Looking for the biaxial strain in the (010) plane that gives Ba2ScTaO6 (Pmm2) the wanted volume per atom

We want the volume per atom of Ba2ScTaO6 (Pmm2) at 13.623 Å³, within 0.030 Å³, and need the biaxial strain in the (010) plane that gets us there. Method: PBEsol, program: VASP 6.6.1. The available settings are limited to -3, -2, -1 and 0 %, and the answer must be sought among these.

First run at 0 %: 13.822 Å³.

-1 % is the next setting to try, since the current value is too high and stretching a crystal usually gives it more volume. It comes out at 13.631 Å³. That matches 13.623 Å³ within the tolerance. Search finished.